## Finding the biaxial strain in the (0001) plane that gives Ru (hcp) a chosen volume per atom

This search looks for the biaxial strain in the (0001) plane that gives Ru (hcp) a volume per atom of 13.58 Å³, to within 0.03 Å³. Each run is an MS-PBEl calculation in VASP 6.6.1. Calculations are available only at -1.6, -0.8, 0, +0.8 and +1.6 %.

The first run is made at +1.6 %. The result is 13.75 Å³.

So far the value was too high. The search moved to +0.8 % because stretching a crystal usually gives it more volume. This run gave 13.60 Å³. This is close enough to the target. The search took two runs in all.